## Search over strain along [0001] under uniaxial stress for a wanted mean nearest-neighbour distance of GeTe (R3m)

Which strain along [0001] under uniaxial stress gives GeTe (R3m) a mean nearest-neighbour distance of 2.8185 Å within 0.0007 Å? Runs with PBEsol in GPAW answer this. The available settings are limited to -1.2, 0, +1.2 and +2.4 %.

First run at 0 % gives 2.8272 Å.

Too high, direction unknown from one run. Second run at +2.4 % gives 2.8186 Å. The search is complete after two runs, as this result lies within tolerance.